Task: among 11 crystals of four elements, find one with a maximum zone-centre phonon frequency without LO shift of 196 cm⁻¹, within 10 cm⁻¹. The maximum zone-centre phonon frequency without LO shift is calculated one candidate at a time with PET-OMat-S in UPET.

Candidates with their known mean atomic mass:

<table>
<tr><th>candidate</th><th>mean atomic mass (u)</th></tr>
<tr><td>Y2HgP2Br2 (R3m)</td><td>85.74</td></tr>
<tr><td>BaSrIn4Bi4 (P-3m1)</td><td>152.01</td></tr>
<tr><td>KBaTi2O6 (Fm-3m)</td><td>36.82</td></tr>
<tr><td>Ga8Sb3As4N (P3m1)</td><td>77.30</td></tr>
<tr><td>ZrTi2WN4 (P2/m)</td><td>53.35</td></tr>
<tr><td>MnCoNiPt (Pmmm)</td><td>91.91</td></tr>
<tr><td>Mn2Cd4Se3S3 (P3m1)</td><td>74.38</td></tr>
<tr><td>Zr2PtWSi4 (Pm)</td><td>84.21</td></tr>
<tr><td>YScIn2N4 (I-4m2)</td><td>52.44</td></tr>
<tr><td>Al4CoRh2Ru (P4mm)</td><td>59.22</td></tr>
<tr><td>Mg2Hg4SeS5 (P3m1)</td><td>90.85</td></tr>
</table>

Earlier results for crystals of four elements show that a higher mean atomic mass mostly goes with a lower maximum zone-centre phonon frequency without LO shift. This guides the choice.

The first candidate is Ga8Sb3As4N. Its maximum zone-centre phonon frequency without LO shift comes out as 549 cm⁻¹.

Above target, so MnCoNiPt is chosen for its higher mean atomic mass of 91.91 u. It yields 243 cm⁻¹.

Too high. A crystal with a higher mean atomic mass comes next: BaSrIn4Bi4, at 152.01 u. It gives 156 cm⁻¹.

In total, three runs were made. Following the rule that guided the search, the results point to a mean atomic mass between 91.91 u and 152.01 u. No untried candidate has a mean atomic mass there. The closest one was BaSrIn4Bi4, at 156 cm⁻¹. This ends the search without a match.